The task is to find, among 14 crystals of three elements, the one with a band gap of 1.29 eV within 0.09 eV. Calculations with WC in ABINIT treat the candidates one by one. Before these calculations, a relaxation with r2SCAN fixed the crystal structures.

For every candidate, the mean atomic mass is already known and appears in the table.

<table>
<tr><th>candidate</th><th>structure</th><th>mean atomic mass (u)</th></tr>
<tr><td>BaTiO3</td><td>R3m</td><td>46.6</td></tr>
<tr><td>TaNbGa6</td><td>P4/mmm</td><td>86.5</td></tr>
<tr><td>Ta2MoO8</td><td>Cmm2</td><td>53.3</td></tr>
<tr><td>WSiC2</td><td>R3m</td><td>59.0</td></tr>
<tr><td>SrTiO3</td><td>I4/mcm</td><td>36.7</td></tr>
<tr><td>WMoO6</td><td>P4mm</td><td>47.0</td></tr>
<tr><td>HfTiO4</td><td>I-4m2</td><td>48.4</td></tr>
<tr><td>Hf4Ti4C5</td><td>C2/m</td><td>74.3</td></tr>
<tr><td>YOF</td><td>P4/nmm</td><td>41.3</td></tr>
<tr><td>Ta4NbN5</td><td>P-6m2</td><td>88.7</td></tr>
<tr><td>PtRuW2</td><td>Pmm2</td><td>166.0</td></tr>
<tr><td>CaBe2As2</td><td>P-3m1</td><td>41.6</td></tr>
<tr><td>CsCdI3</td><td>cubic perovskite</td><td>125.2</td></tr>
<tr><td>CsCd4P3</td><td>P4/mmm</td><td>84.4</td></tr>
</table>

For crystals of three elements, earlier results link a higher mean atomic mass to a smaller band gap in most cases. The choice of the next candidate follows this trend.

1. The search starts with CsCdI3, whose band gap comes out at 0.00 eV.
2. The result falls short of the target. The search moves to a lower mean atomic mass and takes Ta4NbN5 (88.7 u), which gives 0.00 eV.
3. That is too low, so the next candidate has a lower mean atomic mass: Ta2MoO8, with a mean atomic mass of 53.3 u. It gives 1.32 eV.

The search ends here, after three runs, with this crystal as the answer.